Among 9 crystals of space group Pmmm, a formation energy of -0.449 eV/atom, within 0.070 eV/atom, is sought. Each candidate is calculated in turn with PBE in VASP.

The mean nearest-neighbour distance of each candidate, known from earlier calculations, is listed below.

<table>
<tr><th>candidate</th><th>mean nearest-neighbour distance (Å)</th></tr>
<tr><td>Ce4CdCu2Au</td><td>2.962</td></tr>
<tr><td>Al4NiPtIrRu</td><td>2.559</td></tr>
<tr><td>TaW3O8</td><td>2.000</td></tr>
<tr><td>Ti4Al7Rh</td><td>2.756</td></tr>
<tr><td>FePd2Pt3</td><td>2.721</td></tr>
<tr><td>Fe2PdPt</td><td>2.687</td></tr>
<tr><td>HfGeO4</td><td>1.983</td></tr>
<tr><td>Pb4Se3S</td><td>3.063</td></tr>
<tr><td>Sc3AlN4</td><td>2.176</td></tr>
</table>

Among crystals of space group Pmmm, those with a larger mean nearest-neighbour distance have mostly had a higher formation energy in earlier results, and the search uses this. The search starts with Ce4CdCu2Au, which gives -0.220 eV/atom. Too high. Next is a crystal with a smaller mean nearest-neighbour distance: Ti4Al7Rh, at 2.756 Å. It gives -0.485 eV/atom. This is within the tolerance, and the search stops at this crystal after two runs.